Which of 11 crystals that contain phosphorus has a mean nearest-neighbour distance of 2.2998 Å, within 0.0200 Å? We calculate the mean nearest-neighbour distance with PBE in SIESTA, one candidate at a time.

Each candidate comes with a known mean atomic mass, listed here:

| candidate | structure | mean atomic mass (u) |
|---|---|---|
| LaRu2P2 | I4/mmm | 81 |
| Ta3NbP4 | C2 | 95 |
| Sb2AsPO10 | C2 | 36 |
| VMoP2 | P3m1 | 52 |
| Ga6Sb3As2P | P31m | 80 |
| Al4PN3 | P-43m | 23 |
| GaP | zinc blende | 50 |
| Al3Ga2InP2N4 | Cm | 38 |
| PSe2F | Amm2 | 52 |
| LiFe6P4 | P-6m2 | 42 |
| In3P2N | Immm | 70 |

To choose, we use what earlier results show for crystals that contain phosphorus. Those with a higher mean atomic mass mostly have a larger mean nearest-neighbour distance as well. The first candidate is In3P2N. Its mean nearest-neighbour distance comes out as 2.5492 Å. We are above the target. So we look for a lower mean atomic mass. GaP, at 50 u, gives 2.3998 Å. The result is too high. We move to a lower mean atomic mass and take LiFe6P4 (42 u). It gives 2.2933 Å. So the search ends here, after three runs. This is the crystal we wanted.